Searching among crystals that contain barium for a target mean nearest-neighbour distance

Looking for a mean nearest-neighbour distance of 1.891 Å within 0.040 Å among 15 crystals that contain barium, calculating one candidate at a time with PBEsol in VASP. We already have the mean atomic mass for all candidates, listed here:

| candidate | structure | mean atomic mass (u) |
|---|---|---|
| BaSrZr2O6 | Pmma | 50.3 |
| BaAlGaH2O3 | P-62c | 35.5 |
| BaWO4 | Cmcm | 64.2 |
| BaNa4S2Cl2 | P4/mmm | 40.5 |
| Rb2BaMgP2O8 | P-3m1 | 37.3 |
| Ba2ZrPbO6 | Fm-3m | 66.9 |
| Ba3SO2 | I4/mmm | 79.3 |
| BaSrHf2Au4Bi4 | R3m | 183.8 |
| BaSrTiSnO6 | F-43m | 48.8 |
| BaLa3As3S | P-6m2 | 101.4 |
| BaSrTiSnO6 | I-4 | 48.8 |
| BaHfFeO4 | I4mm | 62.2 |
| BaCaTi2O6 | P4/mmm | 36.9 |
| BaEuCoAgAs2 | Pmm2 | 101.0 |
| Ba10As5Br4Cl | R-3m | 105.1 |

The choice is guided by earlier results for crystals that contain barium, where a higher mean atomic mass mostly came with a larger mean nearest-neighbour distance.

Starting with BaHfFeO4: 2.053 Å. The last result is above the target, so the search moves to a lower mean atomic mass. BaSrTiSnO6 (I-4), with 48.8 u, gives 2.128 Å. That went the wrong way for BaSrTiSnO6 (I-4). Mean atomic mass clearly isn't the whole story, but the search goes on. Since the value exceeds the target, the next candidate is BaAlGaH2O3, whose mean atomic mass is lower at 35.5 u. Its result is 1.902 Å. BaAlGaH2O3 meets the target with 1.902 Å, after three runs.